This search looks for the strain along [001] under uniaxial stress that gives RbGeI2Br (Cm) a minimum direct gap of 2.27 eV, to within 0.01 eV. Each run is a PBE0 calculation in VASP 6.6.1. Structure relaxation was done earlier, with PBEsol. Runs can be made at 0, +1.2, +2.4 and +3.6 % only.

The search starts at 0 %. This gives 2.08 eV. A result that is too low at an extreme setting leaves settings on one side only. The search therefore continued with +1.2 %. This run gave 2.12 eV. The value moved toward the target but did not reach it. So +3.6 % is tried next. It gives 2.26 eV. This is within the tolerance, and the search ended.

All runs are given in the following table. They appear in the order in which they were made.

| strain (%) | minimum direct gap (eV) |
|---|---|
| 0 | 2.08 |
| 1.2 | 2.12 |
| 3.6 | 2.26 |